A search among crystals that contain magnesium for a given transverse speed of sound

The following question is considered: which of 10 crystals that contain magnesium has a transverse speed of sound of 4.66 km/s, within 0.10 km/s? The transverse speed of sound is obtained with MACE-MPA-0+D3(BJ) in MACE 0.3.16, one candidate after another.

From earlier calculations, the mean nearest-neighbour distance is known for each of the candidates. The table below gives these values.

| candidate | mean nearest-neighbour distance (Å) |
|---|---|
| MgZnIn4O8 (F-43m) | 2.077 |
| MgSc4HfIn2O12 (C2) | 2.007 |
| MgZnCdSe3 (P3m1) | 2.528 |
| MgGa2In2CdO8 (Pm) | 2.019 |
| LaMg2TaO6 (R-3) | 2.051 |
| Mg3Zn2CdS6 (P3m1) | 2.392 |
| MgGeN2 (R-3m) | 2.091 |
| MgScGaO4 (R3m) | 1.979 |
| MgTiO3 (R3c) | 1.893 |
| Mg2SiGeO6 (R3) | 1.856 |

For crystals that contain magnesium, a larger mean nearest-neighbour distance has mostly been found to go with a lower transverse speed of sound in earlier results, and the choice of the next candidate is guided accordingly.

The calculation is first performed for MgGa2In2CdO8, yielding a transverse speed of sound of 2.74 km/s. To raise the result, a crystal with a smaller mean nearest-neighbour distance is required, and MgTiO3, with 1.893 Å, is selected. It gives 4.59 km/s. The result lies within the tolerance of the target, so this is the crystal that was looked for, and the search is concluded after two runs.